At which strain along [100] under uniaxial stress does the density of Sr2ZrHfN4 (C2/m) reach 7.145 g/cm³, within 0.010 g/cm³? Calculations with PBEsol in VASP answer this. At settings other than 0, +1.5, +3 and +4.5 %, no runs can be done.

With 0 % as the starting point, the value is 7.362 g/cm³.

So far the result is too high. Because stretching a crystal usually lowers its density, the search turns to +1.5 %. The run there gives 7.293 g/cm³.

A straight line through the last two runs reaches the target at about +4.7 %. The nearest available setting, +4.5 %, gives 7.149 g/cm³.

The target of 7.145 g/cm³ is met within the tolerance, and the search is complete after three runs.

Each run named in the text is listed here, earliest first.

| strain (%) | density (g/cm³) |
|---|---|
| 0 | 7.362 |
| 1.5 | 7.293 |
| 4.5 | 7.149 |